Tuning the band gap of Cd2As3I (C2/c) by biaxial strain in the (001) plane

At which biaxial strain in the (001) plane does the band gap of Cd2As3I (C2/c) come to 0.83 eV, to within 0.01 eV? Calculations with PBE in CP2K 2026.2 are used to find out. The crystal structures had been relaxed with PBEsol before these calculations. Runs are limited to 0, +1.5, +3 and +4.5 %.

The search starts at +4.5 %, with a result of 0.55 eV. The first run used a setting at one end of the range, and its result was too low. Only settings on one side of it remain, so +1.5 % is run next. It gives 0.74 eV. The linear estimate is +0.1 %. The next run is therefore at 0 %, and it gives 0.82 eV. The deviation from the target is within the tolerance, which ends the search.